### Identification of a crystal with a given band gap among crystals that contain silicon

The aim was to identify, among 10 crystals that contain silicon, a crystal whose band gap equals 6.66 eV to within 0.09 eV. Calculations at the LAK level were run with VASP 6.6.1 for one candidate at a time.

Values of mean nearest-neighbour distance from earlier calculations are collected below for all candidates.

```
candidate	structure	mean nearest-neighbour distance (Å)
SiO2	rutile	1.761
NaSiNO	R3m	1.769
SiGe	zinc blende	2.432
SiSn3C4	P-43m	2.038
CoNi2Si2Ge	Pm	2.354
TiPtSiGe	Pmc2_1	2.511
W4Si5Ge3	Cm	2.610
Si3Ge2Sn	P3m1	2.456
Zn4SiSnO8	F-43m	1.887
TiSi2	Fddd	2.534
```

The selection is guided by earlier results for crystals that contain silicon, in which a larger mean nearest-neighbour distance mostly went with a smaller band gap.

A first calculation for W4Si5Ge3 gave 0.00 eV.

The value falls short of the target. Accordingly, NaSiNO, whose mean nearest-neighbour distance is smaller at 1.769 Å, was calculated next and yielded 0.40 eV.

Since the last result was too low, a candidate with a smaller mean nearest-neighbour distance was taken. For SiO2 (1.761 Å), 6.72 eV was obtained.

This crystal is therefore the one that was sought, and the search is ended.